Target: a volume per atom of 26.56 Å³ for SiGe3Sn2 (P3m1), within 0.06 Å³. The setting varied is biaxial strain in the (0001) plane, and each run uses PBEsol in GPAW 26.7.0. Runs can be performed only at -1.5, -0.75, 0, +0.75 and +1.5 %.

Starting at 0 % gives 26.06 Å³. With the result too low and given that stretching a crystal usually gives it more volume, the search moves to +1.5 %: 26.69 Å³. The results at 0 % and +1.5 % lie either side of the target, so +0.75 % comes next. It returns 26.37 Å³. The target of 26.56 Å³ sits between the results for +0.75 % and +1.5 %, two neighbouring settings, and neither is close enough. +1.5 % gives the nearer value, 26.69 Å³. A linear fit between the two suggests about +1.20 %.